We set out to find which biaxial strain in the (11-20) plane gives Al2GaInS6 (R3) a volume per atom of 18.78 Å³, within 0.04 Å³, by calculating with LDA in GPAW 26.7.0. Any answer has to come from a short list, since runs are available at 0, +1.2, +2.4 and +3.6 % and nowhere in between.

The opening run is made at 0 % and returns 18.01 Å³. So far the value is too low. Since stretching a crystal usually gives it more volume, the next setting to try is +1.2 %, which gives 18.27 Å³. Drawing a straight line through the two most recent results puts the target near +3.6 %. We run at +3.6 %, the closest setting on offer, and get 18.79 Å³. That lies within the tolerance, and no further runs are needed.